This section searches 12 crystals with the zinc-blende structure for one with a band gap of 0.997 eV, to within 0.100 eV. Candidates are calculated one at a time with WC in GPAW. Structural relaxation had been carried out with PBEsol before the properties were calculated. Each candidate's mean atomic mass is known from the outset and is listed below.

| candidate | mean atomic mass (u) |
|---|---|
| GeSn | 95.67 |
| SnSe | 98.84 |
| InP | 72.90 |
| AlAs | 50.95 |
| InAs | 94.87 |
| BeS | 20.54 |
| ZnO | 40.69 |
| CdS | 72.23 |
| GaAs | 72.32 |
| BeSe | 43.99 |
| ZnTe | 96.49 |
| InSb | 118.29 |

Earlier results suggest a useful rule for crystals with the zinc-blende structure: where the mean atomic mass is higher, the band gap is mostly smaller. The search followed this rule in choosing candidates.

The search begins with GaAs, for which the calculation gives 0.442 eV. The value falls short of the target, and the search therefore moves to a lower mean atomic mass. For AlAs, with a mean atomic mass of 50.95 u, the result is 1.335 eV. As this is above the target, the next candidate is CdS, whose mean atomic mass of 72.23 u is higher. Its calculation yields 1.002 eV. Since this lies within the tolerance, the crystal in question is the one sought, and the search stops after three runs.